We have 9 crystals that contain aluminium and want the one whose band gap is 1.45 eV, give or take 0.10 eV. Each candidate is calculated separately with PBE+D3(BJ) in Quantum ESPRESSO 7.5. The crystal structures were relaxed beforehand with PBE, not with the method used for these values. The mean atomic mass of each candidate, known in advance, is listed here.

```
candidate	mean atomic mass (u)
AlAs (zinc blende)	51.0
Al2GaInCu4O8 (P2/m)	38.8
AlIn2N3 (Cm)	49.8
Al2Ga (I4/mmm)	41.2
AlCuTe2 (I-42d)	86.4
Al3As2P (P3m1)	43.6
AlHO2 (Pmn2_1)	15.0
AlB2N3 (I-4m2)	15.1
Al3In3Sb2AsP3 (Pmm2)	69.7
```

Among crystals that contain aluminium, a higher mean atomic mass has mostly gone together with a smaller band gap in earlier results, and we can use that to pick candidates.

The first candidate is AlCuTe2, and its band gap comes out at 1.00 eV.

The result is below the target, so I moved to a crystal with a lower mean atomic mass, namely Al3In3Sb2AsP3 (69.7 u). That gives 0.00 eV.

That goes against the rule of thumb: Al3In3Sb2AsP3 is further from the target, so the mean atomic mass alone doesn't decide it. We are below the target, so I chose AlAs, which has a lower mean atomic mass (51.0 u). The calculation gives 1.51 eV.

So this crystal is the one, found after three runs.